Finding a crystal with a chosen density among crystals that contain palladium

Which of 11 crystals that contain palladium has a density of 8.27 g/cm³, within 0.30 g/cm³? We calculate the density for one candidate at a time, using PBE in VASP. The mean atomic mass is already known for every candidate. It is listed below.

| candidate | mean atomic mass (u) |
|---|---|
| PdPtGe2 (Pmn2_1) | 111.69 |
| NiPdSn2 (P-3m1) | 100.63 |
| Co2PdPt (Cmmm) | 104.84 |
| Co2NiPdPt2 (C2/m) | 112.19 |
| Fe4Ni3PdB8 (Cm) | 37.02 |
| Co2Pd4SiGe2 (Pm) | 79.65 |
| Ni3Pd2PtSi2 (Pm) | 80.02 |
| FeCoPd2 (I-4m2) | 81.90 |
| Li2Pd7Pt7 (Cm) | 132.77 |
| FePd3 (Pmmm) | 93.78 |
| Li4Cd2PdSn (P4/mmm) | 59.71 |

Among crystals that contain palladium, a higher mean atomic mass has mostly gone with a higher density in earlier results. This helps us decide which candidate to try.

The first candidate is Li4Cd2PdSn, which gives 5.78 g/cm³. The result falls short of the target. So we look for a higher mean atomic mass and take FeCoPd2, with 81.90 u. Its result is 10.03 g/cm³. A linear estimate from the last two results points to a mean atomic mass of about 72.71 u. Among the remaining crystals, Co2Pd4SiGe2 is closest at 79.65 u, and it yields 9.24 g/cm³. Let us take stock. The results so far, combined with the rule that guided our choices, say that the crystal we seek should have a mean atomic mass between 59.71 u and 79.65 u. Checking the list of untried candidates, we find none in this range. The search therefore ends without a find. For comparison, the closest value seen across three runs was 9.24 g/cm³, for Co2Pd4SiGe2.